We want the pressure at which the mean nearest-neighbour distance of HgTe (zinc blende) comes to 2.784 Å, give or take 0.004 Å, and we are finding it with PBEsol in VASP 6.6.1. We can carry out the calculations at 0, 1, 2 and 4 GPa, and at no other settings.

Starting from 0 GPa, we get 2.822 Å. So far the result is too high. Since pressure usually brings the atoms closer together, we moved to 2 GPa next, and that gave 2.782 Å. That result falls inside the tolerance, which completes the search. By interpolation between the runs, exactly 2.784 Å lies at about 1.90 GPa.